Let me now determine at which biaxial strain in the (001) plane the minimum optical phonon frequency of Pt2Si (I4/mmm) equals 132.70 cm⁻¹ to within 2.00 cm⁻¹. I calculate it with revPBE, running VASP. Keep in mind that the only settings I am able to compute are -3, -1.5, 0, +1.5 and +3 %.

To start, I take +3 % and get 147.73 cm⁻¹.

My first run used a setting at one end of the range, and the value came out too high. That leaves settings on one side only, so I try +1.5 % next, which gives 131.95 cm⁻¹.

The result lies within the tolerance of the target, so I am done after two runs.

Interpolated between the runs, the setting for exactly 132.70 cm⁻¹ comes to about +1.57 %.